Goal: which of 12 crystals of two elements has a mean nearest-neighbour distance of 2.0885 Å, within 0.0300 Å? Mean nearest-neighbour distance calculated one candidate at a time, with revPBE in GPAW.

Known mean atomic mass for each candidate:

| candidate | mean atomic mass (u) |
|---|---|
| Ti2Ga (P6_3/mmc) | 55.15 |
| SnC (wurtzite) | 65.36 |
| CuRu (P4/mmm) | 82.31 |
| GaN (zinc blende) | 41.87 |
| GaAs (zinc blende) | 72.32 |
| Ge3N4 (Fd-3m) | 39.13 |
| YTe (rock salt) | 108.25 |
| SnO2 (I4_1/amd) | 50.24 |
| Al5Ir (R-3c) | 54.52 |
| GaP (zinc blende) | 50.35 |
| TaC (zinc blende) | 96.48 |
| MoGe2 (I4/mmm) | 80.40 |

Among crystals of two elements, earlier results link a higher mean atomic mass to a larger mean nearest-neighbour distance in most cases. The choice follows this.

YTe first. Result: 3.0996 Å.

Over target, so lower mean atomic mass next. Candidate GaN, mean atomic mass 41.87 u. Result: 2.0012 Å.

From the last two results, a straight line points to a mean atomic mass of about 47.15 u. Ran SnO2 (50.24 u): 2.0935 Å.

This crystal is the one we wanted. Search done after three runs.